This report tracks a search for the strain along [001] under uniaxial stress that brings the mean nearest-neighbour distance of SiGe (zinc blende) to 2.4012 Å within 0.0009 Å, using HSE06 in the unnamed code. At present, runs can be done only at -3.6, -2.4, -1.2 and 0 %.

The first result, at 0 %, is 2.4037 Å. It is known that stretching a crystal usually moves its atoms apart. With the value too high, the next setting is −2.4 %, and it gives 2.3954 Å. A linear estimate from the last two runs puts the target near −0.7 %. We run at −1.2 %, the closest available setting, and get 2.3993 Å. The search ends without a match. Between the neighbouring settings −1.2 % and 0 % the result crosses 2.4012 Å, but neither falls within tolerance. −1.2 % comes closest, with 2.3993 Å, and a straight line between the two gives about −0.7 %.